At which biaxial strain in the (001) plane the band gap of LaAlO3 (cubic perovskite) reaches 3.448 eV, within 0.020 eV, is determined below by a series of BLYP+D4 calculations in the unnamed code. The available runs are restricted to the settings 0, +0.75, +1.5 and +2.25 %.

The initial run is made at 0 % and gives 3.723 eV.
Because the initial run was made at the extreme setting and its value was too high, the search could continue in one direction only. At +0.75 % the value is 3.578 eV.
A straight line through the last two runs reaches the target at about +1.42 %. The nearest available setting is +1.5 %, which gives 3.438 eV.
The result agrees with the target of 3.448 eV within the tolerance, so no further run is needed.